This section determines, by calculation with PET-OMAD-S in UPET, the pressure that gives TaNb4N5 (R-3m) a density of 10.178 g/cm³ to within 0.020 g/cm³. At settings other than 0, 3, 6 and 12 GPa, no runs could be done.

Starting at 0 GPa, one obtains 9.850 g/cm³. It is known that pressure raises the density. With the current value too low, the search therefore moves to 6 GPa, where the result is 10.015 g/cm³. Drawing a straight line through the two most recent results gives an estimate of about 11.9 GPa. At the nearest available setting, 12 GPa, the value is 10.191 g/cm³. With this value the tolerance is met, and the search is complete.

All runs of this section are collected in the following table in chronological order.

| pressure (GPa) | density (g/cm³) |
|---|---|
| 0 | 9.850 |
| 6 | 10.015 |
| 12 | 10.191 |